### Finding the biaxial strain in its plane at which GeSe (single layer) reaches the wanted ionisation energy

My goal was an ionisation energy of 4.530 eV for GeSe (single layer), within 0.010 eV, by adjusting the biaxial strain in its plane. I did the calculations in GPAW 26.7.0 at the PBEsol level. I can't choose the setting freely. The runs can be done at 0, +0.5, +1 and +1.5 % and at no other values.

At 0 %, the first result was 4.276 eV. The value from my first run was too low, and that run had used the last setting available in that direction. That left one side only, so I tried +1 % and got 4.443 eV.

From a linear estimate based on the last two results, the target should lie near +1.52 %. I ran the closest available setting, +1.5 %, and got 4.523 eV. This meets the target of 4.530 eV within the tolerance, and I ended the search after three runs.